Target: a maximum zone-centre phonon frequency without LO shift of 160.0 cm⁻¹, within 20.0 cm⁻¹. Candidates: 14 crystals of three elements. Method: PBE in VASP, one candidate at a time. Below is the mean nearest-neighbour distance for each candidate. These values come from earlier calculations.

```
candidate          mean nearest-neighbour distance (Å)
Tl2BrCl (P4/mmm)                                  3.42
InNi2Sn (Heusler)                                 2.75
Li2ClF (P4/mmm)                                   2.32
NiRuSi2 (Pmn2_1)                                  2.35
SnPbO3 (P4mm)                                     2.16
Mg2ZnS3 (P3m1)                                    2.41
FeCo2Ni (Cmmm)                                    2.49
LiPSe2 (Cm)                                       2.37
Cd3Se2S (P3m1)                                    2.63
TiWN (P31m)                                       2.08
InCdSn2 (Heusler)                                 3.27
NaAuHg (P-6m2)                                    2.99
LiTaN2 (R-3m)                                     1.93
Ba3CaBr8 (Pm-3m)                                  3.23
```

Earlier results for crystals of three elements show that those with a larger mean nearest-neighbour distance mostly have a lower maximum zone-centre phonon frequency without LO shift. This guides the choice. Candidate 1 is FeCo2Ni, with a result of 283.3 cm⁻¹. The result is above the target. Next is InNi2Sn, whose mean nearest-neighbour distance is larger, at 2.75 Å. It gives 151.6 cm⁻¹. This crystal is the match. The search took two runs.